Among 10 films with (100) faces, I looked for one with a work function of 4.784 eV within 0.040 eV, calculating the work function with PBEsol in GPAW for one candidate at a time.

From earlier calculations, I compiled the mean nearest-neighbour distance of all candidates, as listed below.

<table>
<tr><th>candidate</th><th>crystal structure</th><th>film</th><th>mean nearest-neighbour distance (Å)</th></tr>
<tr><td>MgPb(100)</td><td>–</td><td>11 Å, Mg at the surface</td><td>3.13</td></tr>
<tr><td>MnAl2FeGe2(100)</td><td>–</td><td>8 Å, Fe at the surface</td><td>2.45</td></tr>
<tr><td>TiMoSi2Ge2(100)</td><td>C2</td><td>8.4 Å</td><td>2.54</td></tr>
<tr><td>InFe2Sb(100)</td><td>P2_1</td><td>10.0 Å</td><td>2.52</td></tr>
<tr><td>Ga3SbS4(100)</td><td>I4/mmm</td><td>13.5 Å</td><td>2.58</td></tr>
<tr><td>RuAs2(100)</td><td>Pnnm</td><td>5.4 Å</td><td>2.36</td></tr>
<tr><td>HfNiGe2(100)</td><td>Pmn2_1</td><td>3.9 Å</td><td>2.40</td></tr>
<tr><td>TaNbP2(100)</td><td>Imm2</td><td>5.0 Å</td><td>2.44</td></tr>
<tr><td>RbZrFeAs2(100)</td><td>I-4m2</td><td>6.3 Å</td><td>2.68</td></tr>
<tr><td>VPt3(100)</td><td>I4/mmm</td><td>7.7 Å</td><td>2.61</td></tr>
</table>

Among films with (100) faces, a larger mean nearest-neighbour distance has in earlier calculations mostly gone together with a smaller work function, and I relied on this to choose the next candidate. The first candidate was RbZrFeAs2(100), for which I obtained a work function of 3.645 eV. This is too low, so I turned to a crystal with a smaller mean nearest-neighbour distance: RuAs2(100), whose mean nearest-neighbour distance is 2.36 Å. It gave 4.759 eV. This matches the target of 4.784 eV within the tolerance, so the search ended here after two runs.